Here the search runs over 11 crystals of space group P4/mmm. The aim is a volume per atom of 9.785 Å³, within 0.300 Å³, and each candidate is calculated separately with PBE in Quantum ESPRESSO. The table below gives the mean atomic mass of each candidate, which is known beforehand.

\begin{tabular}{lr}
\hline
candidate & mean atomic mass (u) \\
\hline
TiNbPb2O6 & 65.12 \\
La3TiAl2O9 & 44.17 \\
Ba2TiRuO6 & 51.96 \\
AgPt & 151.48 \\
AlPb & 117.09 \\
LiHgO & 74.51 \\
MnCoNi6 & 58.25 \\
Ni4CuAgSn2 & 80.45 \\
LiCuH2 & 18.13 \\
ZrCoSi2 & 51.58 \\
CrMoC2 & 42.99 \\
\hline
\end{tabular}

For crystals of space group P4/mmm, previous results indicate that the mean atomic mass and the volume per atom tend to rise together, those with a higher mean atomic mass mostly having a larger volume per atom. We use this to pick candidates. The search starts with La3TiAl2O9. Its volume per atom is 11.590 Å³. This is too high, so the next candidate should have a lower mean atomic mass: LiCuH2, with a mean atomic mass of 18.13 u. It gives 7.314 Å³. The two latest results, taken on a straight line, point to a mean atomic mass of roughly 33.18 u. We choose CrMoC2, whose mean atomic mass of 42.99 u is the nearest remaining, and obtain 9.712 Å³. This crystal satisfies the search, which ends here after three runs.